For NaBF4 (Cmcm), the biaxial strain in the (100) plane is varied until the calculated minimum direct gap equals 8.300 eV within 0.006 eV. All runs use PBEsol in Quantum ESPRESSO. Calculations are available only at the settings -0.5, 0, +0.5 and +1 %.

A first calculation at 0 % gives a value of 8.262 eV. The value is below the target, and one result alone does not indicate the direction to go. A second run at -0.5 % gives 8.302 eV. Since this value is within the tolerance of the target value, no further runs are needed.